**A search for a target minimum direct gap of Ga7InSe4S4 (Cm) by adjusting the strain along [010] under uniaxial stress**

Calculations with PBE+D3(BJ) in GPAW 26.7.0 are used to find the strain along [010] under uniaxial stress at which Ga7InSe4S4 (Cm) has a minimum direct gap of 1.12 eV, to within 0.02 eV. At settings other than -2, -1, 0, +1 and +2 %, no runs could be done.

The first run, at 0 %, gives 1.04 eV. Because the value is too low and one run gives no direction, a second calculation is done at -2 %. The result is 1.21 eV. A straight line through the last two runs reaches the target at about -0.9 %. The nearest available setting is -1 %, which gives 1.13 eV. This meets the target within the tolerance, which ended the search.